Data on GaAlN2 (P3m1): biaxial strain in the (0001) plane and the resulting volume per atom

Runs with PBEsol in VASP are used to find the biaxial strain in the (0001) plane at which GaAlN2 (P3m1) has a volume per atom of 10.80 Å³, to within 0.04 Å³. Calculations are available only at the following settings: -2.4, -1.2, 0, +1.2 and +2.4 %.

The first run, at 0 %, gives 10.92 Å³. The next run uses -1.2 % and gives 10.72 Å³. This choice follows from the value so far being too high, since stretching a crystal usually gives it more volume. Neither -1.2 % nor 0 %, which are neighbouring settings, gives a result within the tolerance, although the target of 10.80 Å³ lies between their values. The better of the pair is -1.2 %, giving 10.72 Å³. Interpolating linearly, the target would be met at about -0.7 %.